Finding the share of Te replaced by S that gives Ga2TeSe (single layer) a target lattice parameter a

We search for the share of Te replaced by S at which the lattice parameter a of Ga2TeSe (single layer) reaches 3.6570 Å within 0.0100 Å, computing each run with PET-OMAD-S in UPET 0.3.1. Runs are possible only at 0, 33.3, 66.7 and 100 %, and the search therefore stays within this set.

Starting at 0 %, we find 3.9124 Å. The first run uses the outermost setting and returns a value that is too high, so every remaining candidate lies on one side of it. The next run uses 66.7 % and gives 3.7382 Å. Drawing a straight line through the last two results, we expect the target at about 98 %. The run at 100 %, the nearest setting, yields 3.6599 Å. This is close enough to the target of 3.6570 Å, and the protocol ends after three runs.